To find a crystal among 11 crystals that contain sodium with a band gap of 1.5 eV (within 0.3 eV), I calculated candidates one at a time using G0W0@PBE in VASP. Structures came from an earlier relaxation with PBE.

The table lists the known mean atomic mass for each candidate.

```
candidate          mean atomic mass (u)
NaLiNb2O4 (P-3m1)                 34.97
Na3LiF4 (Pm-3m)                   18.99
NaNO2 (Imm2)                      17.25
Na2TaNbS6 (R3)                    51.22
NaO (Immm)                        19.49
Na2TiF6 (P-3m1)                   23.09
NaLaPI (P4/mmm)                   79.94
Na2LiC3N3O3 (Cm)                  14.91
Na3ClO (Pm-3m)                    24.08
NaNbO3 (Amm2)                     32.78
K2NaCl3 (I4/mmm)                  34.59
```

Earlier results for crystals that contain sodium show that those with a higher mean atomic mass mostly have a smaller band gap, which helps guide the choice. Starting with NaNO2, the result is 6.6 eV. With the last result too high, Na2TaNbS6 follows (mean atomic mass 51.22 u, which is higher), and it gives 1.6 eV. This crystal matches 1.5 eV within tolerance, which ends the search.